Determination of the pressure that sets the density of TiNiSi4 (F222)

The aim is to find the pressure at which TiNiSi4 (F222) has a density of 5.2 g/cm³, within 0.1 g/cm³. The density is calculated with PBEsol in VASP. Runs are possible only at the following settings: 0, 5, 10 and 20 GPa.

At 10 GPa, the first calculation yields 4.9 g/cm³. So far the result is too low. It is known that pressure raises the density. The next setting is therefore 20 GPa, and it yields 5.2 g/cm³. With this result inside the tolerance of the target, the search is complete.